Finding the thickness of a film with (111) faces that gives K2S (antifluorite) a wanted minimum direct gap

The task is to find the thickness of a film with (111) faces at which the minimum direct gap of K2S (antifluorite) reaches 2.294 eV, within 0.006 eV. We answer it with LDA calculations in GPAW. Here the available settings are 4.2, 8.3, 12.5 and 16.6 Å, and results exist for no others.

Starting at 4.2 Å, the result is 2.197 eV.

We started at one end of the available settings, and the value there is too low. Only the settings on the opposite side can help, so the next run uses 8.3 Å and yields 2.265 eV.

The last step went the right way but not far enough, so the next run is at 12.5 Å, further on. It gives 2.297 eV.

This meets the target of 2.294 eV within the tolerance, which ends the search.

The table below lists every run described above, in the order in which it was carried out.

```json
[
  {"thickness (Å)": 4.2, "minimum direct gap (eV)": 2.197},
  {"thickness (Å)": 8.3, "minimum direct gap (eV)": 2.265},
  {"thickness (Å)": 12.5, "minimum direct gap (eV)": 2.297}
]
```